The following runs, performed with CHGNet 0.3.0 in the chgnet package, seek the biaxial strain in the (001) plane that brings the volume per atom of SrCaCu2O4 (I4/mmm) to 12.971 Å³, with a tolerance of 0.020 Å³. Calculations are available only at the following settings: -1, -0.5, 0, +0.5 and +1 %.

The search begins at 0 %, where the result is 12.818 Å³.

So far the result is too low. It is known that stretching a crystal usually gives it more volume. The search therefore moves to +0.5 %, which yields 12.895 Å³.

Linear estimation from the two latest results suggests a setting of about +0.99 %. The nearest one available, +1 %, returns 12.976 Å³.

The result is within the tolerance, so no further run is needed. In total, three runs were made.

The runs described above are listed below in the order in which they were carried out.

```
strain (%)	volume per atom (Å³)
0	12.818
0.5	12.895
1	12.976
```